## Finding the strain along [11-20] under uniaxial stress that gives WTeS (P-6m2) a chosen density

The question here is which strain along [11-20] under uniaxial stress brings the density of WTeS (P-6m2) to 9.19 g/cm³ within 0.01 g/cm³. It is answered with PBE+D3(BJ) calculations in VASP. The choice is limited to 0, +1.2, +2.4 and +3.6 %, because runs were possible only at these settings.

Starting at 0 % gives a value of 9.26 g/cm³.

Up to this point the value was too high. It is known that stretching a crystal usually lowers its density, so the search moved to +1.2 % and obtained 9.19 g/cm³. The difference from the target is within the tolerance, and the search was complete after two runs.